# Search over share of Se replaced by Te for a chosen volume per atom of PdBiSe (P2_13)

The volume per atom of PdBiSe (P2_13) depends on the share of Se replaced by Te. The aim is a value of 22.3 Å³, within 0.1 Å³. The runs use PBEsol in VASP. Calculations are available only at 0, 25, 50, 75 and 100 %.

At 75 %, the first run gives 23.9 Å³. The target is lower than this. To learn which way to go, a second run is made at 100 %. It yields 24.5 Å³. The last two runs define a straight line. It meets the target at about 8 %. The next run is at 0 %, the nearest available setting, and gives 22.1 Å³.

The target lies between the results at 0 % and 75 %. The next run is at 50 %, between the two. It gives 23.3 Å³. Between 0 % and 50 % the value passes the target. The next run is placed at 25 %. It gives 22.7 Å³. The target is 22.3 Å³. It lies between the results of 0 % and 25 %, which are next to each other. Neither is close enough. The best available setting is 0 %, giving 22.1 Å³. Interpolating between the two gives about 8 %.